Selection among crystals that contain palladium by maximum atomic spin moment

The search covers 8 crystals that contain palladium. Target: a maximum atomic spin moment of 2.90 μB, tolerance 0.10 μB. Each candidate is calculated separately with PBEsol in SIESTA 5.4.2.

Density of states near the Fermi level for each candidate, from earlier calculations:

<table>
<tr><th>candidate</th><th>structure</th><th>DOS within 0.2 eV of the Fermi level (states/eV per atom)</th></tr>
<tr><td>LiMnPd2</td><td>Heusler</td><td>0.3</td></tr>
<tr><td>Co2Pd</td><td>I4/mmm</td><td>0.9</td></tr>
<tr><td>NiPd</td><td>Pmmn</td><td>1.6</td></tr>
<tr><td>MnFe3CoPd3</td><td>P-4m2</td><td>0.6</td></tr>
<tr><td>NiPd</td><td>P-3m1</td><td>1.9</td></tr>
<tr><td>Co6NiPd</td><td>Pm</td><td>1.1</td></tr>
<tr><td>FePd</td><td>CsCl type</td><td>1.5</td></tr>
<tr><td>Fe2Ni2PdPt3</td><td>Cmmm</td><td>0.8</td></tr>
</table>

For crystals that contain palladium, earlier results show that those with a higher density of states near the Fermi level mostly have a smaller maximum atomic spin moment. The next candidate is chosen on this basis.

The first candidate is MnFe3CoPd3, with a maximum atomic spin moment of 3.77 μB.

To bring the value down, a crystal with a higher density of states near the Fermi level is taken: Co2Pd, at 0.9 states/eV per atom. Its result is 1.72 μB.

Joining the last two results by a straight line gives a density of states near the Fermi level of roughly 0.7 states/eV per atom for the target. The closest candidate left is Fe2Ni2PdPt3, with 0.8 states/eV per atom. It gives 3.10 μB.

After three runs, the search ends with no crystal found. On the evidence and the guiding rule, the required density of states near the Fermi level lies between 0.8 states/eV per atom and 0.9 states/eV per atom, and no remaining candidate has a density of states near the Fermi level in that range. The nearest value obtained was that of Fe2Ni2PdPt3, 3.10 μB.